Searching crystals that contain platinum for a wanted maximum atomic spin moment

Using AM05 in SIESTA, we calculate the maximum atomic spin moment of 12 crystals that contain platinum one at a time until one comes to 3.5 μB, within 0.1 μB. Before these calculations, the structures were relaxed with a different method, PBE.

The table below gives the density of states near the Fermi level for each candidate, as obtained in earlier calculations.

```
candidate,DOS within 0.2 eV of the Fermi level (states/eV per atom)
FeCoPt2 (I-4m2),0.94
MnGaPt (P6_3/mmc),0.63
FePtSb (P-62m),1.32
FePtP (P-62m),0.92
FeNiPdPt (Cmmm),1.05
Fe5Ni4Pt (Pmmm),0.65
MnInPt (P6_3/mmc),0.57
CrNiPdPt (Cmmm),1.27
MnPtGe (P6_3/mmc),0.65
NiAu2Pd2Pt3 (Fmm2),1.44
VPtSi (half-Heusler),0.86
CoNiPdPt (Cmmm),1.27
```

For crystals that contain platinum, earlier results suggest that the maximum atomic spin moment is mostly smaller where the density of states near the Fermi level is higher. We let this guide the search.

The first candidate is NiAu2Pd2Pt3, and its maximum atomic spin moment comes out as 0.8 μB.

Since this falls short, the next candidate should have a lower density of states near the Fermi level. We take MnInPt, with 0.57 states/eV per atom, and get 3.8 μB.

The value is too high. Fe5Ni4Pt has a higher density of states near the Fermi level, namely 0.65 states/eV per atom, so it comes next, giving 2.7 μB.

Drawing a straight line through the last two points, we expect the target at a density of states near the Fermi level of roughly 0.59 states/eV per atom. MnGaPt, with 0.63 states/eV per atom, is nearest among those left. Its result is 3.6 μB.

This is the crystal we were looking for, and the search ends here.